### GaInSbAs (Cm): biaxial strain in the (010) plane required for a specified density

Target: a density of 5.280 g/cm³ for GaInSbAs (Cm), within 0.010 g/cm³. Setting varied: biaxial strain in the (010) plane. Each run is calculated with PBEsol in SIESTA. Only the settings 0, +1, +2 and +3 % are supported for runs.

The initial run is made at +1 % and gives 5.434 g/cm³.

The result is too high, and because stretching a crystal usually lowers its density, the search moves to +3 %. This run gives 5.282 g/cm³. With this result inside the tolerance, the workflow finishes after two runs.